At which biaxial strain in the (0001) plane does the density of AlSb (wurtzite) reach 4.35 g/cm³, within 0.01 g/cm³? This question is answered by calculations with MACE-MPA-0+D3(BJ) in MACE 0.3.16. Only the settings -1.5, -0.75, 0, +0.75 and +1.5 % can be used in the calculations.

At 0 %, the calculation yields 4.27 g/cm³.

Because the current value is too low and stretching a crystal usually lowers its density, the setting is moved accordingly. The run at −1.5 % gives 4.35 g/cm³.

This agrees with the target of 4.35 g/cm³ within the tolerance, which concludes the search after two runs.